The task is to find the biaxial strain in the (001) plane at which Ga2In2AsP3 (Pm) has a mean nearest-neighbour distance of 2.4405 Å. A deviation of 0.0009 Å is allowed. Each run uses r2SCAN+rVV10 in VASP. Only a fixed set of settings is available. These are -0.75, 0, +0.75 and +1.5 %.

We begin with -0.75 %. This gives 2.4210 Å. So far the result is too low. Since stretching a crystal usually moves its atoms apart, we move to 0 %. The result is 2.4274 Å.

A linear estimate from the last two runs points to about +1.54 %. We take the nearest setting, +1.5 %. The result is 2.4399 Å. The tolerance is met. The search took three runs in total.

The next table collects the runs described so far. They are listed in the order they were made.

```json
[
  {"strain (%)": -0.75, "mean nearest-neighbour distance (Å)": 2.4210},
  {"strain (%)": 0, "mean nearest-neighbour distance (Å)": 2.4274},
  {"strain (%)": 1.5, "mean nearest-neighbour distance (Å)": 2.4399}
]
```